For Mo (bcc), the lattice parameter a depends on share of Mo replaced by Ta. The aim is a value of 3.177 Å, within 0.007 Å. The calculations are done with PBE in VASP 6.6.1. The settings at which a calculation may be performed are restricted to 0, 25, 50, 75 and 100 %.

At 75 %, the first run yields 3.274 Å.

This is too high. One run does not show which way to go. So the second run is at 25 %. It gives 3.195 Å.

The direction was right. The step was too short. So 0 % is next, and it gives 3.162 Å.

No setting meets the target of 3.177 Å. The target lies between the results for 0 % and 25 %. These two settings are neighbours. Neither result is within the tolerance. The closest is 0 %, at 3.162 Å. A straight line between the two results reaches 3.177 Å at about 11 %.

The table below lists every run. The runs appear in the order in which they were made.

```
share replaced (%)  a (Å)
75                  3.274
25                  3.195
0                   3.162
```